Selecting from crystals that contain aluminium by shear modulus

This search goes through 13 crystals that contain aluminium to find a shear modulus of 27.9 GPa, within 3.0 GPa. One candidate is calculated at a time, using PET-OMAD-S in UPET.

Known values of the mean nearest-neighbour distance, from earlier calculations, are listed for each candidate below.

| candidate | structure | mean nearest-neighbour distance (Å) |
|---|---|---|
| Al2Ru3Mo3 | R32 | 2.49 |
| AlGa2SbAs2 | P3m1 | 2.48 |
| SrAl2Bi2 | P6_3/mmc | 2.83 |
| AlIn2As3 | P-3m1 | 2.72 |
| LiScAl6 | Fm-3m | 2.86 |
| HfNbAlN3 | P-3m1 | 2.12 |
| ScAl6Cu6 | Immm | 2.54 |
| AlPb3 | Cu3Au type | 3.39 |
| Al2CS | P3m1 | 2.04 |
| AlIn4SbAs2P2 | C2 | 2.51 |
| Al2AsP | P3m1 | 2.40 |
| Al2GaAs3 | I-4m2 | 2.46 |
| Al2In2Sb3As | Amm2 | 2.63 |

In crystals that contain aluminium, as earlier results show, the shear modulus mostly falls as the mean nearest-neighbour distance rises: a larger mean nearest-neighbour distance goes with a lower shear modulus. This guides the search.

The first calculation, for Al2GaAs3, gives 36.6 GPa. The value lies above the target, so the next candidate needs a larger mean nearest-neighbour distance. AlIn4SbAs2P2, with 2.51 Å, gives 27.3 GPa. This crystal is the one that was looked for, and the search ends after two runs.